We search 12 films that contain silver for an electron affinity of 2.9 eV, with a tolerance of 0.1 eV. Candidates are calculated one by one using HSE06 in VASP. Before the calculations, each structure was relaxed using PBE. The following table gives the band gap of the candidates, taken from earlier calculations.

```
candidate,crystal structure,film,band gap (eV)
AgHF2(10-10),R-3m,8.9 Å,2.7
AgBiS(010),Pnma,4.4 Å,0.9
Ga2Ag2TeS3(110),–,"8 Å, Te at the surface",2.6
AgCl(001),rock salt,16.8 Å,2.5
Cs2GaAgCl6(11-20),P-3m1,14.8 Å,3.7
ScAgS2(11-20),R3m,7.5 Å,2.9
RhAgO2(11-20),R-3m,6.2 Å,1.3
Cu3AgO2(0001),R-3m,9.2 Å,2.1
NaCr2AgSe4(11-20),–,"8 Å, Ag at the surface",0.9
Li4AgCl5(100),I4/mmm,3.7 Å,4.8
AgGaS2(110),–,"8 Å, S at the surface",2.8
YAgF4(11-20),R-3m,7.9 Å,4.7
```

Earlier results for films that contain silver suggest a rule. Those with a larger band gap mostly show a smaller electron affinity, and this steers the choice.

The search begins with Cu3AgO2(0001), which gives 4.1 eV. The result exceeds the target. We pick a crystal with a larger band gap, Cs2GaAgCl6(11-20) at 3.7 eV, and obtain 2.9 eV. This crystal meets the target of 2.9 eV, and the search stops here.